The task is to find a crystal with a minimum direct gap of 1.16 eV, within 0.10 eV, among 8 films with (010) faces. Each candidate is calculated separately with PBE+D3 in CP2K.

The mean nearest-neighbour distance of each candidate has been calculated before. The table that follows reports these results.

| candidate | crystal structure | film | mean nearest-neighbour distance (Å) |
|---|---|---|---|
| Li2AgBr3(010) | C2/m | 6.0 Å | 2.65 |
| Hg3SeS2(010) | Cm | 12.6 Å | 2.54 |
| CaMgF4(010) | Cmmm | 3.6 Å | 2.11 |
| GeSnO4(010) | Cmmm | 10.0 Å | 1.96 |
| GaIn2Sb3(010) | Imm2 | 13.5 Å | 2.76 |
| SrCO3(010) | Pnma | 10.3 Å | 1.54 |
| In3Sb2As(010) | Imm2 | 6.9 Å | 2.76 |
| SiGeO4(010) | Pc | 15.3 Å | 1.65 |

Among films with (010) faces, a larger mean nearest-neighbour distance has in earlier results mostly gone together with a smaller minimum direct gap. The search draws on this tendency.

1. A first calculation for GaIn2Sb3(010) gives a minimum direct gap of 0.28 eV.
2. This is too low, so a crystal with a smaller mean nearest-neighbour distance comes next. It is Hg3SeS2(010), with a mean nearest-neighbour distance of 2.54 Å, and it gives 0.46 eV.
3. The last two results define a straight line. It reaches the target at a mean nearest-neighbour distance of roughly 1.68 Å, so SiGeO4(010), at 1.65 Å, is next. Its value is 1.56 eV.
4. The straight line through the previous two results points to a mean nearest-neighbour distance of about 1.97 Å. The nearest candidate left is GeSnO4(010), whose mean nearest-neighbour distance is 1.96 Å. The result is 0.67 eV.

The search ends without a match. On the results so far and the rule that guided the search, the wanted crystal should have a mean nearest-neighbour distance between 1.65 Å and 1.96 Å. None of the untried candidates lies in that range. The closest result was that of SiGeO4(010), at 1.56 eV.